We sought which of 8 crystals of space group P3m1 has a band gap of 0.40 eV, within 0.06 eV, calculating the band gap one candidate at a time with RPBE in PySCF. The crystal structures used in these calculations had previously been relaxed at the PBEsol level.

The mean atomic mass of each candidate, which was already known, is listed in the following table.

| candidate | mean atomic mass (u) |
|---|---|
| AlGaInN3 | 42.26 |
| SiGe5 | 65.21 |
| GaAlN2 | 31.18 |
| YGaIn2N4 | 55.54 |
| CdZnS2 | 60.48 |
| CdHgTeS | 118.16 |
| SiGe2Pb | 95.14 |
| AlGaAsN | 46.41 |

The choice among the candidates is guided by earlier results for crystals of space group P3m1, in which a higher mean atomic mass mostly came with a smaller band gap.

Calculated first, CdZnS2 has a band gap of 1.59 eV.

Being too high, this led us to a candidate with a higher mean atomic mass, namely SiGe2Pb (95.14 u), for which the calculation gives 0.00 eV.

As the result is too low, SiGe5 was taken next because of its lower mean atomic mass, 65.21 u, and it gives 0.32 eV.

The search therefore concludes without finding a suitable crystal. According to the guiding rule and the values obtained so far, the mean atomic mass of the wanted crystal should lie between 60.48 u and 65.21 u, but every untried candidate lies outside this window. The nearest value, 0.32 eV, was found for SiGe5.